Finding the biaxial strain in the (010) plane at which SnS (Cmcm) attains a chosen mean nearest-neighbour distance

Using r2SCAN in VASP, I searched for the biaxial strain in the (010) plane at which the calculated mean nearest-neighbour distance of SnS (Cmcm) equals 2.5540 Å to within 0.0020 Å. Calculations can be carried out only at the following settings: -2, -1, 0, +1 and +2 %.

My first run used 0 % and gave a value of 2.5708 Å. With the result above the target and no direction yet known, I tried -1 % next, which gave 2.5790 Å. A linear estimate from the last two runs places the target near +2.0 %. I therefore ran at +2 %, the closest setting available, and obtained 2.5553 Å. The result agrees with the target within the tolerance, and the search was complete after three runs.